To find which of 11 crystals of four elements has a band gap of 1.8 eV, within 0.1 eV, we run PBE calculations in VASP on one candidate at a time. The crystal structures were relaxed beforehand with another method, r2SCAN.

This table lists the known mean atomic mass of each candidate.

```json
[
  {"candidate": "BaSr2Ti3O9", "structure": "P-3m1", "mean atomic mass (u)": 40.01},
  {"candidate": "Ga2In2Te3Se", "structure": "Pmm2", "mean atomic mass (u)": 103.86},
  {"candidate": "Cu2Pt2Te3S", "structure": "I4/mmm", "mean atomic mass (u)": 116.51},
  {"candidate": "SrNb2PbO6", "structure": "P4/mmm", "mean atomic mass (u)": 57.66},
  {"candidate": "Ba2CaMoO6", "structure": "Fm-3m", "mean atomic mass (u)": 50.67},
  {"candidate": "MgZn8CdSe10", "structure": "P3m1", "mean atomic mass (u)": 72.47},
  {"candidate": "YSc2Ga2N5", "structure": "Imm2", "mean atomic mass (u)": 38.83},
  {"candidate": "TiWSi2Ge2", "structure": "C2", "mean atomic mass (u)": 72.19},
  {"candidate": "ScAlIn2N4", "structure": "Cm", "mean atomic mass (u)": 44.70},
  {"candidate": "ZnCd5Se3S3", "structure": "P3m1", "mean atomic mass (u)": 80.04},
  {"candidate": "Zr3Mo3C2N4", "structure": "P-3m1", "mean atomic mass (u)": 53.46}
]
```

In earlier results for crystals of four elements, the band gap mostly falls as the mean atomic mass rises, so a higher mean atomic mass points to a smaller band gap. This guides our choice.

1. Candidate one is TiWSi2Ge2, and its band gap is 0.0 eV.
2. The result is below the target, so we move to a lower mean atomic mass. The crystal BaSr2Ti3O9, at 40.01 u, gives 1.8 eV.

This is the crystal we were looking for.